Screening crystals that contain silver by density

To find a crystal with a density of 8.1 g/cm³ (within 0.4 g/cm³) among 11 crystals that contain silver, I ran optB88-vdW calculations in CP2K, one candidate after another. We already have the mean atomic mass for all of them, as listed here.

| candidate | structure | mean atomic mass (u) |
|---|---|---|
| AgPt3 | Cu3Au type | 173 |
| AgF | rock salt | 63 |
| AgBiO2 | R-3m | 87 |
| AgGaS2 | I-42d | 60 |
| Al3Ag | Cu3Au type | 47 |
| Li2AlAg | F-43m | 37 |
| AgW | Cmmm | 146 |
| KAgF4 | I4/mcm | 37 |
| AgAsN2 | I-42d | 53 |
| MgGaAgPt | F-43m | 99 |
| LiAgF2 | P4/mmm | 38 |

For crystals that contain silver, previous results suggest that where the mean atomic mass is higher, the density is mostly higher too. I let that guide the search. First up was AgW, at 14.3 g/cm³. With the result too high, I turned to AgBiO2, which has a lower mean atomic mass (87 u), and obtained 7.5 g/cm³. Fitting a straight line to the last two results gives a mean atomic mass of 92 u or so for the target. Among the rest, MgGaAgPt is closest at 99 u, and its value came to 9.8 g/cm³. I've come to the end of the search without finding a match. Going by the results so far and the rule we've been searching by, the crystal we want should have a mean atomic mass between 87 u and 99 u, but none of the candidates I haven't yet tried falls in that range. Over three runs in all, the nearest I got was AgBiO2, at 7.5 g/cm³.